**Choosing the pressure for a target Debye temperature in Ge (diamond)**

For Ge (diamond), we search for the pressure that gives a Debye temperature of 354 K, with a tolerance of 1 K. The calculations use PBEsol in Quantum ESPRESSO. Calculations are limited to this set: 0, 1, 2 and 4 GPa.

Starting at 0 GPa, we obtain 350 K.

The first run, at the outermost setting, gave a value that is too low. With that, the search can only move in one direction. Next comes 1 GPa, with a result of 354 K. This value is close enough to the target, and we stop after two runs.